# Looking through carbon-doped crystals for a set gap between filled and empty levels

The task is to find, among 15 carbon-doped crystals, one with a gap between filled and empty levels of 1.095 eV, give or take 0.070 eV. Each candidate is calculated in turn with r2SCAN+rVV10 in the unnamed code. The change in volume per atom of every candidate is known from previous calculations. Here they are.

<table>
<tr><th>candidate</th><th>crystal structure</th><th>defect</th><th>change in volume (%)</th></tr>
<tr><td>Si5GeN8</td><td>Pm</td><td>C-doped, cell of 42 atoms</td><td>0.889</td></tr>
<tr><td>BaLiP</td><td>P-62m</td><td>C-doped, cell of 27 atoms</td><td>−0.896</td></tr>
<tr><td>SiO2</td><td>P4_2/mnm</td><td>C-doped, cell of 48 atoms</td><td>1.261</td></tr>
<tr><td>MoS2</td><td>P6_3/mmc</td><td>C-doped, cell of 24 atoms</td><td>−0.540</td></tr>
<tr><td>BN</td><td>P-6m2</td><td>C-doped, cell of 48 atoms</td><td>0.548</td></tr>
<tr><td>InSe</td><td>R3m</td><td>C-doped, cell of 28 atoms</td><td>−3.494</td></tr>
<tr><td>PbTiO3</td><td>P4mm</td><td>C-doped, cell of 30 atoms</td><td>1.347</td></tr>
<tr><td>Li2MnN2</td><td>P-3m1</td><td>C-doped, cell of 45 atoms</td><td>0.693</td></tr>
<tr><td>GaAlN2</td><td>P3m1</td><td>C-doped, cell of 48 atoms</td><td>0.537</td></tr>
<tr><td>Si2Ge3SnN8</td><td>Pm</td><td>C-doped, cell of 28 atoms</td><td>1.331</td></tr>
<tr><td>SnS2</td><td>Fd-3m</td><td>C-doped, cell of 24 atoms</td><td>−0.466</td></tr>
<tr><td>Sc3Ga2InN6</td><td>Cm</td><td>C-doped, cell of 24 atoms</td><td>1.071</td></tr>
<tr><td>Si3N4</td><td>P6_3/m</td><td>C-doped, cell of 42 atoms</td><td>0.968</td></tr>
<tr><td>NiO</td><td>rock salt</td><td>C-doped, cell of 32 atoms</td><td>−1.168</td></tr>
<tr><td>Al2AsP</td><td>P3m1</td><td>C-doped, cell of 48 atoms</td><td>−2.189</td></tr>
</table>

Earlier results for carbon-doped crystals show a pattern. Those with a larger change in volume per atom mostly have a larger gap between filled and empty levels. That helps steer the search. The first candidate is C-doped SnS2. Its gap between filled and empty levels comes out at 0.511 eV. This is below the target. A candidate with a larger change in volume per atom should help, and C-doped BN has one, at 0.548 %. Its result is 1.045 eV. The result falls within the tolerance. This is the crystal the search set out to find.